Target: volume per atom of 13.796 Å³ for W3Mo2Si10 (C2/m), within 0.009 Å³. Setting to vary: strain along [010] under uniaxial stress. Calculations with SevenNet-0 in SevenNet. Settings are limited to 0, +1, +2 and +3 %. Other values cannot be run.

Started at 0 %. Result: 13.680 Å³.

So far the value is too low. We know that stretching a crystal usually gives it more volume. That points to +2 %, which gives 13.768 Å³.

From a straight line through the last two results: about +2.6 %. Nearest setting, +3 %, gives 13.812 Å³.

Target 13.796 Å³ sits between +2 % and +3 %. No available setting in between. Neither result is within the tolerance. Closest: +3 %, 13.812 Å³. Straight-line estimate for the target: about +2.6 %.